# Volume per atom of InSe (R3m) as a function of strain along [1-100] under uniaxial stress

The aim is to find the strain along [1-100] under uniaxial stress for which InSe (R3m) has a volume per atom of 29.711 Å³, with a tolerance of 0.030 Å³. Each run is a calculation with rev-vdW-DF2 in VASP. Keep in mind that runs exist for -2, -1, 0, +1 and +2 % only.

At 0 %, the first run gives 29.860 Å³. At this point the result is too high. It is known that stretching a crystal usually gives it more volume. The search therefore continues with −1 %, and the value becomes 29.723 Å³. Since this is within the tolerance, the search is complete.